### Screening crystals of space group P3m1 that contain cobalt by net spin moment per atom

The task is to find, among 11 crystals of space group P3m1 that contain cobalt, a crystal whose net spin moment per atom is 0.16 μB within 0.04 μB. The calculations use PBE in SIESTA 5.4.2. They are done one candidate at a time.

The density of states near the Fermi level of every candidate is known from earlier calculations. Here they are.

| candidate | DOS within 0.2 eV of the Fermi level (states/eV per atom) |
|---|---|
| TiAl2Co | 0.76 |
| Co7SiGe | 1.16 |
| FeCoPd | 1.15 |
| CoRh | 1.35 |
| CoCuPt | 0.98 |
| CoPtAsI | 0.64 |
| Co3Ni2Ru | 1.14 |
| Co2Ni2SiGe | 0.75 |
| CoPdPt | 1.11 |
| CoNiCu2 | 0.94 |
| Co2NiRh | 1.10 |

Earlier results for crystals of space group P3m1 that contain cobalt show a trend. Those with a higher density of states near the Fermi level mostly have a larger net spin moment per atom. We use this to guide the choice.

Starting with CoCuPt, we obtain 0.66 μB. The result is too high. TiAl2Co has a lower density of states near the Fermi level, namely 0.76 states/eV per atom. It comes out at 0.15 μB. This crystal is the one sought. The search took two runs.